Here the question is at which strain along [11-20] under uniaxial stress the basal-plane lattice thermal conductivity at 300 K of SrMg2N2 (P-3m1) comes to 10.57 W/(m K) (within 0.05 W/(m K)). Calculations with PET-MAD-S 1.6 in UPET 0.3.1 provide the answer. Runs are available at -1.6, -0.8, 0, +0.8 and +1.6 % and at no other settings.

At 0 %, the starting point, the result is 11.05 W/(m K).
The value lies above the target. With only one point we cannot tell the direction, so we tried +1.6 % next and obtained 10.43 W/(m K).
Between 0 % and +1.6 % the result passes the target. A run at +0.8 %, within that range, gives 10.69 W/(m K).
The target of 10.57 W/(m K) is bracketed by the results for +0.8 % and +1.6 %, adjacent settings, but both miss the tolerance. The best available choice is +0.8 %, giving 10.69 W/(m K). Drawing a straight line between the two results, the target would be reached at about +1.17 %.